At which biaxial strain in the (0001) plane the density of PdTeSe (P3m1) comes to 8.15 g/cm³, within 0.02 g/cm³, is settled here by calculations with PBE+D3(BJ) in GPAW 26.7.0. Only the settings -1.5, 0, +1.5 and +3 % were available for the runs.

Starting at 0 %, the calculation gives 8.11 g/cm³.

It is known that stretching a crystal usually lowers its density. With the present value too low, the next run therefore uses −1.5 %, which yields 8.21 g/cm³.

Neither of the adjacent settings −1.5 % and 0 % meets the tolerance, although the target of 8.15 g/cm³ lies between their results. The closest result belongs to 0 %, with 8.11 g/cm³. A linear estimate between the two puts the crossing at roughly −0.6 %.